## Searching crystals that contain beryllium for a chosen maximum zone-centre phonon frequency without LO shift

The goal was to find, among 9 crystals that contain beryllium, a crystal with a maximum zone-centre phonon frequency without LO shift of 859 cm⁻¹, give or take 20 cm⁻¹. Candidates were calculated one by one with r2SCAN in the unnamed code. For each candidate, the mean nearest-neighbour distance was known from previous calculations. These values are collected in the following table.

| candidate | structure | mean nearest-neighbour distance (Å) |
|---|---|---|
| BeCd2Se3 | P3m1 | 2.4421 |
| BeCd2Se3 | Cc | 2.3782 |
| BeO | P4_2/mnm | 1.6145 |
| Be4CdSe2S3 | R3m | 2.1637 |
| ZnBe3Te2S2 | R3m | 2.2799 |
| BeSO4 | I-4 | 1.4972 |
| BeTeO4 | I-4 | 1.6553 |
| Zn3Be2SeS4 | R3m | 2.2103 |
| BeSeO4 | I-4 | 1.6275 |

Earlier results for crystals that contain beryllium showed that those with a larger mean nearest-neighbour distance mostly had a lower maximum zone-centre phonon frequency without LO shift, and this guided the choice.

BeSO4 was calculated first. Its maximum zone-centre phonon frequency without LO shift came to 1136 cm⁻¹. Too high, and the search moved to a larger mean nearest-neighbour distance, choosing Be4CdSe2S3 (2.1637 Å), which gave 641 cm⁻¹. With the result too low, the next pick was BeTeO4, whose mean nearest-neighbour distance was smaller at 1.6553 Å. It gave 845 cm⁻¹. This crystal met the target, and the search ended there.